# Which isotropic strain gives the target band gap for PbI2 (CdI2 type)

The question was at which isotropic strain the band gap of PbI2 (CdI2 type) reached 2.23 eV, within 0.02 eV. I answered it with calculations using PBE+D3(BJ) in the unnamed code. Runs were possible at -5.83, -0.68, 0 and +4.78 % and at no other settings.

Starting at 0 %, I got 2.19 eV. This was too low. With only one result I could not tell which way to move, so the second run was at +4.78 %, giving 2.24 eV. With that run inside the tolerance, the search was complete after two runs. Interpolating between the runs, exactly 2.23 eV would have been reached at about +3.824 %.